### Search over biaxial strain in the (001) plane for a chosen band gap of Li2TaNbO6 (C2)

At which biaxial strain in the (001) plane does the band gap of Li2TaNbO6 (C2) come to 4.138 eV, within 0.006 eV? The search answers this with r2SCAN calculations in the unnamed plane-wave code. Calculations are available only at -2.25, -1.5, -0.75 and 0 %.

The first run is at 0 %. It gives 4.250 eV.

The first run used an extreme setting. Its value was too high. Only settings on one side remain. The next run uses -0.75 %. It gives 4.228 eV.

The last step brought the value closer but not close enough. The search continues to -1.5 %. The result is 4.188 eV.

By a straight line through the last two results, the target lies at about -2.44 %. Of the available settings, -2.25 % is nearest. It yields 4.140 eV.

This is within the tolerance. The search ends here.

Below, each run appears as one row. The rows follow the order in which the runs were made.

| strain (%) | band gap (eV) |
|---|---|
| 0 | 4.250 |
| -0.75 | 4.228 |
| -1.5 | 4.188 |
| -2.25 | 4.140 |